Matching a wanted ionisation energy among films with (100) faces

Among 9 films with (100) faces, we search for one with an ionisation energy of 7.4 eV, within 0.1 eV, calculating each candidate in turn with PBE+D4 in CP2K 2026.2. Before these calculations, PBE relaxes the crystal structures.

From earlier calculations, the band gap of each candidate is known. The values are as follows.

<table>
<tr><th>candidate</th><th>crystal structure</th><th>film</th><th>band gap (eV)</th></tr>
<tr><td>Sr4As2O(100)</td><td>I4/mmm</td><td>4.9 Å</td><td>0.845</td></tr>
<tr><td>AlGa4P5(100)</td><td>Imm2</td><td>7.8 Å</td><td>1.386</td></tr>
<tr><td>AlIn2N3(100)</td><td>Cmc2_1</td><td>15.4 Å</td><td>0.796</td></tr>
<tr><td>Ga2O3(100)</td><td>C2/m</td><td>12.1 Å</td><td>1.968</td></tr>
<tr><td>Ga2InAsP2(100)</td><td>Imm2</td><td>8.1 Å</td><td>1.271</td></tr>
<tr><td>Cd3Br4F2(100)</td><td>I4/mmm</td><td>8.1 Å</td><td>2.383</td></tr>
<tr><td>Al2InAs2P(100)</td><td>Imm2</td><td>8.2 Å</td><td>1.268</td></tr>
<tr><td>NaAuO2(100)</td><td>C2/m</td><td>11.9 Å</td><td>0.865</td></tr>
<tr><td>Cd5Te2S3(100)</td><td>I-4m2</td><td>4.4 Å</td><td>1.476</td></tr>
</table>

In earlier results for films with (100) faces, candidates whose band gap is larger mostly have an ionisation energy that is higher. This guides which one the search tries.

For Sr4As2O(100), the first candidate, the calculation returns 2.7 eV. Too low. We turn to Cd3Br4F2(100), whose band gap is larger at 2.383 eV, and obtain 7.3 eV. That matches the target of 7.4 eV, and the search ends after two runs.